Among 10 films that contain aluminium, the search is for a crystal with a work function of 4.278 eV, within 0.020 eV, and the candidates are taken one by one and calculated with PBEsol using GPAW 26.7.0. As a starting point, the table below collects the mean nearest-neighbour distance of each candidate, as obtained in earlier calculations.

```
candidate,crystal structure,film,mean nearest-neighbour distance (Å)
Al5Cu3Ir(010),Imm2,13.0 Å,2.4923
Ti3Al(0001),P6_3/mmc,11.5 Å,2.7790
AlCu3(100),Pmmn,8.3 Å,2.5415
TaNbAl6(010),C2/m,5.7 Å,2.6959
AlCo2Ir(010),Immm,8.2 Å,2.4552
TaAl2Cu2(0001),–,"10 Å, Ta at the surface",2.4803
TaAlRu2(110),P4/mmm,6.5 Å,2.5902
Al5Cu3Ag2(010),C2/m,8.3 Å,2.5084
Al3NiPt(11-20),P3m1,4.1 Å,2.4716
AlB3As2P2(010),Cm,5.1 Å,2.0194
```

Among films that contain aluminium, a larger mean nearest-neighbour distance has mostly gone together with a smaller work function in earlier results, which provides a guide for the search.

1. Starting with TaNbAl6(010), the calculation gives a work function of 4.470 eV.
2. Because the value exceeds the target, Ti3Al(0001) is tried next, since its mean nearest-neighbour distance of 2.7790 Å is larger. It returns 4.271 eV.

This crystal is therefore the one that was sought, and the search ends here.